# Step by step: reaching a chosen surface energy in HfMoN2 (P-6m2) by changing the thickness of a film with (11-20) faces

We want to find the thickness of a film with (11-20) faces at which HfMoN2 (P-6m2) has a surface energy of 2.58 J/m², allowing 0.01 J/m² either way. Each run is a calculation with PBEsol in Quantum ESPRESSO. Runs are available at 4.4, 5.9, 7.3 and 8.8 Å and at no other settings.

Starting at 5.9 Å, the calculation returns 2.47 J/m². That is too low. With one run we cannot yet tell which way to go, so we try 4.4 Å next and get 2.58 J/m². This is within the tolerance of the target, so the search ends here after two runs.